The task is to find the strain along [110] under uniaxial stress at which the minimum direct gap of GeO2 (rutile) reaches 1.99 eV, within 0.01 eV. We answer it with LDA calculations in the unnamed code. Here the available settings are -2, -1, 0, +1 and +2 %, and results exist for no others.

The search opens with a run at 0 %, which gives 1.91 eV. This is too low, and with a single run it is not clear which way to go, so a second run is made at +1 %. It gives 1.85 eV. Taking the last two runs as points on a straight line puts the target at roughly -1.3 %. Running at -1 %, as near to that as the settings allow, gives 1.97 eV. Since the last step helped without reaching the target, we continue in the same direction to -2 %. The result is 2.04 eV. Although 1.99 eV falls between the results for the neighbouring settings -2 % and -1 %, neither of them comes within the tolerance, so the search ends without a match. Of the two, -1 % comes closest with 1.97 eV, and interpolating linearly between them puts the target near -1.3 %.